Runs with PBEsol in VASP are used to find the pressure at which PdPt5Ge3 (Amm2) has a mean nearest-neighbour distance of 2.4802 Å, to within 0.0010 Å. Calculations are available only at the following settings: 0, 4, 8 and 12 GPa.

Starting at 0 GPa, the result is 2.4976 Å. As the result to date is too high, and because pressure usually brings the atoms closer together, the search moves to 8 GPa. This gives 2.4802 Å. This value is acceptable, being within the tolerance, and the search concludes with two runs in all.